We searched for the pressure at which TaCo3 (Cu3Au type) had a volume per atom of 11.368 Å³, allowing a deviation of 0.009 Å³. All runs used PBEsol in VASP. We restricted ourselves to 0, 1.5, 3 and 4.5 GPa, because no calculations could be carried out at any other setting.

The first run, at 0 GPa, gave 11.544 Å³. At this point the value was too high. We knew that pressure lowers the volume per atom, so we chose 1.5 GPa as the next setting, on the side that this pointed to. It gave 11.482 Å³. A linear estimate from the last two runs put the target near 4.3 GPa. We used 4.5 GPa, the closest setting we could take, and obtained 11.362 Å³. Since this was close enough to the target of 11.368 Å³, no further runs were needed.